Question: at which strain along [010] under uniaxial stress does the volume per atom of Ba4TiRuO8 (Cmmm) reach 15.42 Å³, within 0.01 Å³? Calculations with r2SCAN in VASP are used to answer it. Only the settings -1.5, -1, -0.5 and 0 % are accessible to the calculations.

A first calculation at -1.5 % gives 15.30 Å³. The current value is too low. Since stretching a crystal usually gives it more volume, the next run moves to -0.5 %, which gives 15.38 Å³.

A straight line through the last two runs reaches the target at about 0.00 %. The nearest available setting is 0 %, which gives 15.42 Å³. With this result inside the tolerance of the target, the search is complete.